This memo describes a search for the biaxial strain in the (0001) plane at which NbN (NiAs type) has a Fermi velocity of 4.619 ×10⁵ m/s, within 0.008 ×10⁵ m/s. Each run is a calculation with r2SCAN in VASP. Only the settings -1, -0.5, 0, +0.5 and +1 % can be used for the calculations.

Starting at 0 %, the calculation gives 4.578 ×10⁵ m/s. The value is below the target. With only one run it is not yet clear which direction raises it, so the next run is at +1 %, which gives 4.650 ×10⁵ m/s. The straight line through the last two points crosses the target at about +0.57 %. Running at +0.5 %, the closest available setting, gives 4.616 ×10⁵ m/s. This meets the tolerance, and no further runs are needed.